You vary the pressure for Ba4Ti3O10 (Cmce) until its volume per atom comes to 13.19 Å³ within 0.04 Å³. The calculations run in VASP 6.6.1 with r2SCAN. You can run the calculation only at 0, 3, 6 and 9 GPa.

A first calculation at 0 GPa gives 13.89 Å³. So far the result is too high. We know that pressure lowers the volume per atom. This tells us which side to search, and the next run uses 6 GPa, which gives 13.32 Å³.

The result approaches the target without reaching it, so 9 GPa comes next and gives 13.10 Å³. The target of 13.19 Å³ lies between the results for 6 GPa and 9 GPa, which are neighbours among the available settings. Neither result falls within the tolerance, so the search ends without a match. The closest is 9 GPa with 13.10 Å³, and linear interpolation puts the target at about 7.8 GPa.